Setting the minimum optical phonon frequency of Be12Pt (I4/mmm) by strain along [001] under uniaxial stress

Which strain along [001] under uniaxial stress gives Be12Pt (I4/mmm) a minimum optical phonon frequency of 94 cm⁻¹? A deviation of up to 1 cm⁻¹ is accepted. The minimum optical phonon frequency is calculated with PBE in the unnamed code. Runs are possible only at 0, +0.75, +1.5 and +2.25 %.

The first setting tried is 0 %. It yields 105 cm⁻¹. The result is too high, and the first run sat at the edge of the range. So only one direction is left. Running +1.5 % gives 94 cm⁻¹. Close enough to the target of 94 cm⁻¹. The search ends after two runs.